The thickness of a film with (11-20) faces is sought at which the net spin moment per atom of Al3Co (R-3m) comes to 0.287 μB (tolerance 0.005 μB). Method: r2SCAN in VASP. The geometries come from an earlier relaxation with PBEsol. The calculations can be run at 4.2, 5.6, 7 and 8.4 Å and at no other setting.

At 7 Å: 0.318 μB. Too high, so a probe at 5.6 Å follows and gives 0.325 μB. Reversing direction, the run at 8.4 Å gives 0.290 μB. The target of 0.287 μB is met within the tolerance, and the search stops here.